This search covers 12 films that contain tellurium. The target is an ionisation energy of 4.9 eV, within 0.1 eV, calculated with PBEsol in GPAW for one candidate at a time.

The mean nearest-neighbour distance of every candidate is known from previous calculations and is tabulated as follows.

| candidate | crystal structure | film | mean nearest-neighbour distance (Å) |
|---|---|---|---|
| HgTe(10-10) | wurtzite | 12.0 Å | 2.77 |
| Sn2TeSe(11-20) | R-3m | 8.7 Å | 2.82 |
| Cd3Te2Se(100) | I-4m2 | 9.0 Å | 2.68 |
| InAuTe2(11-20) | P3m1 | 9.1 Å | 2.73 |
| LiAuTe4(010) | P2/c | 8.8 Å | 2.68 |
| Ge3Sn2Te3Se2(010) | Cm | 8.3 Å | 2.71 |
| Ca2Ge2Te3Se3(010) | Cm | 4.8 Å | 2.63 |
| AlAgTe2(11-20) | P3m1 | 8.8 Å | 2.63 |
| ZnCdTe2(11-20) | P3m1 | 6.6 Å | 2.63 |
| HfTiTeO3(001) | – | 7 Å, Te at the surface | 2.08 |
| CsInTe3(010) | P2_1/c | 6.6 Å | 2.97 |
| KInTe2(101) | I4/mcm | 5.5 Å | 2.98 |

Within films that contain tellurium, earlier data show that crystals with a larger mean nearest-neighbour distance mostly have a lower ionisation energy. This is used to direct the search.

The first candidate is CsInTe3(010), whose ionisation energy comes out as 4.5 eV. Since the result is too low, InAuTe2(11-20) is chosen next for its smaller mean nearest-neighbour distance of 2.73 Å. The result is 5.1 eV. By a linear estimate from the last two results, the target corresponds to a mean nearest-neighbour distance of about 2.81 Å. The nearest remaining candidate is Sn2TeSe(11-20), at 2.82 Å. It gives 4.5 eV. A linear estimate places the target at a mean nearest-neighbour distance of about 2.76 Å. Among the remaining candidates, HgTe(10-10) is nearest with 2.77 Å, and its result is 4.9 eV. This lies within the tolerance of the target, and the crystal is the one looked for. The search ends after four runs.